# Screening crystals that contain oxygen for a target degree of spin polarisation near the Fermi level

There are 10 crystals that contain oxygen to choose from. The aim is a degree of spin polarisation near the Fermi level of 30 %, within 3 %. Candidates are calculated one after the other with r2SCAN in the unnamed code. The geometries come from an earlier relaxation with PBEsol, a separate method. The mean atomic mass of all candidates is already available. It is listed below.

```json
[
  {"candidate": "Mn4Co4CO (P4/mmm)", "mean atomic mass (u)": 48},
  {"candidate": "Pr2TiNiO6 (Fm-3m)", "mean atomic mass (u)": 48},
  {"candidate": "ZrRu2PbO6 (P4/mmm)", "mean atomic mass (u)": 60},
  {"candidate": "NbRu2PbO6 (P4/mmm)", "mean atomic mass (u)": 60},
  {"candidate": "CaIrO3 (Cmcm)", "mean atomic mass (u)": 56},
  {"candidate": "Pr2TiCdO6 (Fm-3m)", "mean atomic mass (u)": 54},
  {"candidate": "Ru2SnPbO6 (P4/mmm)", "mean atomic mass (u)": 62},
  {"candidate": "Ca2TiVO6 (P4/mmm)", "mean atomic mass (u)": 27},
  {"candidate": "VPb2BiO6 (P4/mmm)", "mean atomic mass (u)": 77},
  {"candidate": "Ba2VSbO6 (Pm)", "mean atomic mass (u)": 54}
]
```

For crystals that contain oxygen, earlier results link mean atomic mass and degree of spin polarisation near the Fermi level. When the mean atomic mass is higher, the degree of spin polarisation near the Fermi level is mostly lower. This guides the search.

1. We start with Mn4Co4CO. The calculation gives 48 %.
2. The result is too high. The search moves to a higher mean atomic mass. The next candidate is CaIrO3, at 56 u. It yields 65 %.
3. Against the rule of thumb, CaIrO3 moved the value away from the target. The mean atomic mass is therefore not the only thing that matters. The search proceeds. Since the result is too high, the next candidate has a higher mean atomic mass. It is VPb2BiO6, whose mean atomic mass is 77 u. The calculation gives 20 %.
4. The value is too low. We therefore choose a crystal with a lower mean atomic mass. That crystal is Ru2SnPbO6, with 62 u. It gives 31 %.

The result lies within the tolerance. So this is the crystal sought.